Goal: the pressure where CsRbPb2I6 (P4/mmm)'s minimum direct gap comes to 0.959 eV, within 0.040 eV. Calculations are done with PBEsol in Quantum ESPRESSO 7.5. We can run the calculation at 0, 1.5, 3, 4.5 and 6 GPa only.

Start at 0 GPa. The result is 1.203 eV.

The first value was too high, and it came from an end setting. Only one direction is open. The next run uses 3 GPa and gives 0.728 eV.

A linear estimate from the last two runs gives about 1.5 GPa. The closest setting we can use is 1.5 GPa. The result is 0.941 eV.

The result is close enough to 0.959 eV. The search ends after three runs.